My aim was a crystal with a maximum zone-centre phonon frequency without LO shift of 258.6 cm⁻¹, within 20.0 cm⁻¹, chosen from 9 crystals that contain gallium. I calculated each candidate's maximum zone-centre phonon frequency without LO shift in turn with PET-MAD-S 1.6 in UPET 0.3.1. The table below lists the bulk modulus for every candidate, taken from earlier calculations.

| candidate | bulk modulus (GPa) |
|---|---|
| AlGa2Sb2N (I-4m2) | 68.4 |
| Ga6Sb3AsP2 (Pm) | 58.9 |
| GaIn2SbAs2 (I-4m2) | 52.7 |
| Ga5Sb4As (R3m) | 51.9 |
| GaIn3Sb4 (R3m) | 44.1 |
| ScGa2In3N6 (Cm) | 150.9 |
| Ga2In2SbP3 (Pm) | 61.3 |
| Ga2InBi2P (I-4m2) | 45.4 |
| Ga6SbN5 (Cm) | 130.1 |

Earlier results offer a useful hint for crystals that contain gallium. Those with a higher bulk modulus mostly also have a higher maximum zone-centre phonon frequency without LO shift, so I chose with that in mind.

First up is Ga6Sb3AsP2, with a maximum zone-centre phonon frequency without LO shift of 335.1 cm⁻¹.

The result is above the target, so I picked GaIn3Sb4, whose bulk modulus is lower at 44.1 GPa. It gives 210.9 cm⁻¹.

Drawing a straight line through the last two results, I expect the target near a bulk modulus of 49.8 GPa. The closest candidate left is Ga5Sb4As, at 51.9 GPa, which gives 256.2 cm⁻¹.

That meets the target of 258.6 cm⁻¹, so this crystal is the one.